**A hunt through crystals of space group Pnma for a given maximum zone-centre phonon frequency without LO shift**

Among 10 crystals of space group Pnma, we search for one with a maximum zone-centre phonon frequency without LO shift of 388.1 cm⁻¹, within 20.0 cm⁻¹, calculating each candidate in turn with SevenNet-l3i5 in SevenNet 0.13.0.

Earlier calculations already give the bulk modulus of each candidate, listed below.

```json
[
  {"candidate": "HfTaSi", "bulk modulus (GPa)": 150.7},
  {"candidate": "CoReP", "bulk modulus (GPa)": 287.2},
  {"candidate": "NbReP", "bulk modulus (GPa)": 283.4},
  {"candidate": "In2SnO5", "bulk modulus (GPa)": 93.5},
  {"candidate": "CuAsO", "bulk modulus (GPa)": 61.5},
  {"candidate": "Na2HIO", "bulk modulus (GPa)": 11.2},
  {"candidate": "MgGeO3", "bulk modulus (GPa)": 186.1},
  {"candidate": "PtSi", "bulk modulus (GPa)": 156.0},
  {"candidate": "Al2SnO5", "bulk modulus (GPa)": 125.8},
  {"candidate": "Sc2SnO5", "bulk modulus (GPa)": 82.8}
]
```

Earlier results for crystals of space group Pnma show that those with a higher bulk modulus mostly have a lower maximum zone-centre phonon frequency without LO shift. This trend guides the choice of candidates.

The search starts with CuAsO. Its maximum zone-centre phonon frequency without LO shift is 578.7 cm⁻¹. That is too high, so we pick a crystal with a higher bulk modulus: Sc2SnO5, with 82.8 GPa. It gives 834.3 cm⁻¹. Sc2SnO5 goes the wrong way, which shows that the bulk modulus alone does not decide the outcome. We carry on. To bring the value down, we try Al2SnO5, with a bulk modulus of 125.8 GPa, which is higher. It returns 951.0 cm⁻¹. Against expectation, Al2SnO5 takes the result further from the target. The bulk modulus clearly does not settle everything, and the search goes on. To bring the value down, we try MgGeO3, with a bulk modulus of 186.1 GPa, which is higher. It returns 708.8 cm⁻¹. On a straight line, the target sits at a bulk modulus around 265.9 GPa. We pick NbReP, whose bulk modulus of 283.4 GPa comes closest, and obtain 377.9 cm⁻¹. With that, the search finds its crystal and ends.